Which of 12 films that contain manganese reaches a net spin moment per atom of 1.4 μB, within 0.1 μB? To answer this, I computed the net spin moment per atom of one candidate at a time with r2SCAN in the unnamed code. The structures used here had been relaxed with PBE in advance. Earlier calculations provide the density of states near the Fermi level for each of the candidates. These values are collected in the table below.

| candidate | crystal structure | film | DOS within 0.2 eV of the Fermi level (states/eV per atom) |
|---|---|---|---|
| MnZnPd4(010) | P2_1/m | 6.2 Å | 0.344 |
| MnFe3Co(0001) | – | 8 Å, Mn at the surface | 0.591 |
| MnSn2Te6(001) | – | 8 Å, Sn at the surface | 0.412 |
| MnAlNiSi(110) | F-43m | 8.0 Å | 0.619 |
| Mn4Al2BiSb(100) | – | 10 Å, Bi at the surface | 0.620 |
| Mn2SiGe(100) | P2_1 | 4.6 Å | 0.522 |
| Mn4Al6Co5Ni5(110) | – | 10 Å, Mn at the surface | 0.520 |
| MnTe2(001) | – | 8 Å, Mn at the surface | 0.371 |
| NbMnGe4(100) | – | 8 Å, Ge at the surface | 0.561 |
| MnFe2Co(010) | Imm2 | 8.1 Å | 0.802 |
| MnCo2Pd(110) | P4mm | 7.8 Å | 0.603 |
| Mn2Fe3B5(010) | – | 7 Å, Mn at the surface | 0.429 |

For films that contain manganese, previous results indicate that the net spin moment per atom is mostly larger when the density of states near the Fermi level is higher. This guided my selection. The search opened with Mn2Fe3B5(010), which yielded 1.1 μB. This is too low, so I turned to a crystal with a higher density of states near the Fermi level: Mn4Al6Co5Ni5(110), whose density of states near the Fermi level is 0.520 states/eV per atom. It gave 1.1 μB. The result lies below the target, which calls for a higher density of states near the Fermi level. I took MnFe3Co(0001), at 0.591 states/eV per atom, and its calculation gave 2.9 μB. A straight line through the last two results puts the target at a density of states near the Fermi level of about 0.532 states/eV per atom. Of the remaining candidates, Mn2SiGe(100) comes closest, at 0.522 states/eV per atom, and it gave 1.5 μB. The crystal thus meets the criterion, and the search was complete after four runs.